# Target density within a set of crystals that contain silicon

Which of 15 crystals that contain silicon has a density of 5.2 g/cm³, within 0.2 g/cm³? To answer this, candidates are calculated one after another using PBE in ABINIT.

The table below lists the known mean atomic mass of each candidate.

| candidate | mean atomic mass (u) |
|---|---|
| Si2SnO6 (C2) | 30 |
| SiCO4 (P2_1) | 17 |
| SiSn3 (P3m1) | 96 |
| MgSiO3 (R3c) | 20 |
| Si3C5 (P-43m) | 18 |
| ZrTiSi4 (Amm2) | 42 |
| SiO2 (fluorite) | 20 |
| Zr3Ru2WSi3 (Amm2) | 83 |
| ZrPtSi (Pnma) | 105 |
| SrSi2 (P4_132) | 48 |
| SiO2 (rutile) | 20 |
| MgSc2Si2 (P4mm) | 34 |
| NbRuSi (half-Heusler) | 74 |
| SiSn (NiAs type) | 73 |
| Si3Sn (P-4m2) | 51 |

Earlier results for crystals that contain silicon show that those with a higher mean atomic mass mostly have a higher density, and this guides the choice of candidates.

1. First to be calculated is Si3Sn, with a density of 3.5 g/cm³.
2. This is too low, so a crystal with a higher mean atomic mass comes next: NbRuSi, whose mean atomic mass is 74 u. It gives 7.1 g/cm³.
3. With the value above the target, a candidate with a lower mean atomic mass is needed, and SiSn (73 u) gives 5.3 g/cm³.

This is the crystal that was sought, and the search ends here.